## Determination of the biaxial strain in the (001) plane at which NiSi (Pnma) reaches a specified volume per atom

The question addressed here is what biaxial strain in the (001) plane gives NiSi (Pnma) a volume per atom of 11.626 Å³, within 0.020 Å³. It is answered by a sequence of PBEsol calculations in VASP 6.6.1. Calculations are available only at the following settings: -1.6, -0.8, 0, +0.8 and +1.6 %.

The first run, at 0 %, gives 11.806 Å³. So far the result is too high. It is known that stretching a crystal usually gives it more volume. The search therefore moves to -0.8 %, which yields 11.715 Å³. The straight line defined by the last two runs meets the target at approximately -1.58 %. The next run is therefore made at -1.6 %, the nearest available setting, giving 11.627 Å³. This is close enough to the target of 11.626 Å³ to satisfy the tolerance. The search therefore ends, having required three runs.